Calculations with GLLB-SC in GPAW were used to find the pressure at which K2AgSbBr6 (Fm-3m) has a minimum direct gap of 2.62 eV, within 0.01 eV. The calculations were done on structures that had previously been relaxed with r2SCAN. No runs can be made at settings other than 0, 1, 2, 3 and 4 GPa.

The search was started at 3 GPa, where 2.48 eV was obtained. Too low a value was obtained, and one run does not show which way to go. A second run at 1 GPa gave 2.56 eV.

From a straight line through the last two runs, the target is expected at about -0.5 GPa. The closest available setting is 0 GPa, and it gave 2.62 eV. This lies within the tolerance, and the search was stopped after three runs.